### Searching among tantalum vacancies for a chosen defect formation energy

We go through 11 tantalum vacancies one at a time, computing the defect formation energy with PBE in GPAW, until one lands within 0.100 eV of 4.393 eV. For each candidate, the outward shift of the neighbours is already known from earlier calculations. The table collects these values.

| candidate | crystal structure | defect | mean outward shift of neighbours (Å) |
|---|---|---|---|
| YTaO4 | P2/c | Ta vacancy, cell of 23 atoms | 0.20 |
| HfTaC2 | R-3m | Ta vacancy, cell of 31 atoms | 0.06 |
| TiTaWC3 | Amm2 | Ta vacancy (site 1 of 2), cell of 23 atoms | 0.01 |
| TaNbC2 | R-3m | Ta vacancy, cell of 27 atoms | 0.05 |
| Ta2VOs | Heusler | Ta vacancy, cell of 31 atoms | -0.03 |
| Ta3NbC4 | P4/mmm | Ta vacancy (site 2 of 2), cell of 31 atoms | 0.03 |
| Ta10Si3Ge3 | Fmm2 | Ta vacancy (next to 2 Ge, 3 Si and 6 Ta), cell of 31 atoms | -0.05 |
| HfTa2C3 | P-3m1 | Ta vacancy, cell of 23 atoms | 0.06 |
| TiTa3C4 | Pmmm | Ta vacancy (site 1 of 2), cell of 31 atoms | 0.05 |
| TaSiAs | P4/nmm | Ta vacancy, cell of 23 atoms | -0.03 |
| TaNb3C4 | P-6m2 | Ta vacancy, cell of 31 atoms | 0.06 |

Earlier results for tantalum vacancies show that those with a larger outward shift of the neighbours mostly have a higher defect formation energy. This guides the choice of candidates.

First candidate: the Ta vacancy in TaSiAs. Its defect formation energy comes out at 3.119 eV. Too low. We pick the Ta vacancy in TiTaWC3 with a larger outward shift of the neighbours of 0.01 Å and obtain 4.299 eV. This crystal is the one the search looks for, so it stops here.